I ask which of 10 films with (111) faces has a work function of 3.998 eV, within 0.050 eV, and calculate the work function one candidate at a time with LDA in VASP 6.6.1.

From earlier calculations, I have the following values of mean nearest-neighbour distance for the candidates.

\begin{tabular}{lrrr}
\hline
candidate & crystal structure & film & mean nearest-neighbour distance (Å) \\
\hline
LuIn3(111) & Cu3Au type & 7.7 Å & 3.10 \\
Cu2Au3(111) & – & 12 Å, Cu at the surface & 2.64 \\
CoSi2(111) & fluorite & 18.3 Å & 2.28 \\
LuMg3(111) & Cu3Au type & 7.8 Å & 3.16 \\
In4Au3Si2(111) & – & 11 Å, Si at the surface & 2.78 \\
Ru(111) & – & 13 Å, Ru at the surface & 2.60 \\
Au(111) & fcc & 7.0 Å & 2.87 \\
Al2In4Au3(111) & – & 11 Å, Al at the surface & 2.77 \\
In4Au3Sn2(111) & – & 11 Å, Sn at the surface & 2.82 \\
Al3Co(111) & – & 11 Å, Al at the surface & 2.53 \\
\hline
\end{tabular}

I guide the selection by a trend seen in earlier results for films with (111) faces: a larger mean nearest-neighbour distance mostly comes with a smaller work function. Ru(111) is calculated first and gives 5.385 eV. With the result above the target, I move to LuMg3(111), whose mean nearest-neighbour distance of 3.16 Å is larger. The calculation gives 3.776 eV. The last two results, joined by a straight line, place the target at a mean nearest-neighbour distance of roughly 3.08 Å. I take LuIn3(111), whose mean nearest-neighbour distance of 3.10 Å is closest, and obtain 4.244 eV. For a target of 3.998 eV, the results so far narrow the expected mean nearest-neighbour distance to the interval from 3.10 Å to 3.16 Å. None of the untried candidates lies within this interval, and the search therefore ends without a hit. The best result, obtained for LuMg3(111), was 3.776 eV.